Which of 9 films that contain antimony has an electron affinity of 4.385 eV within 0.040 eV is determined by r2SCAN+D3(BJ)-ATM calculations in the unnamed plane-wave code, one candidate at a time. The table lists the mean nearest-neighbour distance of the candidates, taken from earlier calculations.

| candidate | crystal structure | film | mean nearest-neighbour distance (Å) |
|---|---|---|---|
| BSbO4(110) | I4_1/amd | 6.7 Å | 1.5901 |
| AgSbS(100) | Pnma | 6.2 Å | 2.4384 |
| In4CdSb4S(11-20) | R3m | 9.1 Å | 2.7131 |
| AlInSbAs(11-20) | P3m1 | 6.6 Å | 2.5345 |
| GaInSb2(100) | Pmn2_1 | 8.9 Å | 2.6854 |
| Ga2BSbAs2(11-20) | P3m1 | 3.9 Å | 2.2310 |
| Ga2SbAs(11-20) | P3m1 | 6.3 Å | 2.4816 |
| RbSbF6(11-20) | R-3 | 15.5 Å | 2.0201 |
| Ga2SbP(11-20) | R3m | 6.2 Å | 2.4154 |

In films that contain antimony, earlier results link a larger mean nearest-neighbour distance mostly to a smaller electron affinity. This trend guides which candidate comes next.

We start with BSbO4(110), which gives 6.341 eV.

The result is too high. Next is AgSbS(100), whose mean nearest-neighbour distance is larger (2.4384 Å), giving 4.364 eV.

With the target of 4.385 eV met within tolerance, this crystal ends the search. In total, two runs were made.